## Matching a wanted density of states near the Fermi level within a set of crystals of space group Pmmm

The search covered 14 crystals of space group Pmmm, and the aim was a density of states near the Fermi level of 0.686 states/eV per atom, within 0.030 states/eV per atom. The density of states near the Fermi level was obtained for each candidate in turn with PBE in Quantum ESPRESSO 7.5. The atomic positions and cells had been relaxed with PBEsol before the present calculations were made.

Before the search, the mean atomic mass of every candidate was available. These values are listed in the table that follows.

```
candidate   mean atomic mass (u)
Al4NiCu2Ru                    49
ZnPbB4                        53
TaCoRuMo                     109
TiNbV2Si4                     44
Al4NiCu2Pt                    61
ZnGeB4                        30
CoRuWMo                      110
Al7Cu                         32
Y2PBrCl2                      60
MnFePt2                      125
CoIrRuW                      134
FeCoNiPt                      92
Al7Pt                         48
TaNbV2Si4                     61
```

In choosing among the candidates, use was made of earlier results for crystals of space group Pmmm: those with a higher mean atomic mass had mostly shown a higher density of states near the Fermi level.

Starting with CoRuWMo, the calculation gave 0.823 states/eV per atom.

This was too high, so a crystal with a lower mean atomic mass was taken next: FeCoNiPt, whose mean atomic mass was 92 u. It gave 0.699 states/eV per atom.

This crystal was therefore the one sought, and the search ended after two runs.